For Li2SnN2 (P-3m1), we vary the strain along [0001] under uniaxial stress and calculate the volume per atom with PET-OMat-S in UPET until it meets 10.39 Å³, within 0.01 Å³. Our setup supports runs at 0, +0.5, +1 and +1.5 % only.

A first run at 0 % returns 10.32 Å³. The value so far is too low. Since stretching a crystal usually gives it more volume, the search moves to +0.5 %, which gives 10.35 Å³.

The last two runs, joined by a straight line, point to roughly +1.17 %. At +1 %, the nearest available setting, the result is 10.39 Å³. The target of 10.39 Å³ is met within the tolerance, so no further run is needed.

All runs described above appear in the table below, in the order in which they ran.

| strain (%) | volume per atom (Å³) |
|---|---|
| 0 | 10.32 |
| 0.5 | 10.35 |
| 1 | 10.39 |